The band gap of ZnSe (zinc blende) was to be brought to 1.183 eV, within 0.001 eV, by choice of the biaxial strain in the (001) plane. The runs used PBE in GPAW 26.7.0. No runs were possible between or beyond the listed settings, which were -1.5, -0.75, 0, +0.75 and +1.5 %.

The run at 0 % came first and gave 1.174 eV. The result fell short of the target, but a single run gave no direction. A second run at +1.5 % gave 1.051 eV. This moved away from the target, so the search turned to the other side, at -0.75 %, which gave 1.179 eV. Still short of the target after a step in the right direction, the search continued to -1.5 %. It gave 1.182 eV. The result fell within the tolerance, and no further runs were needed.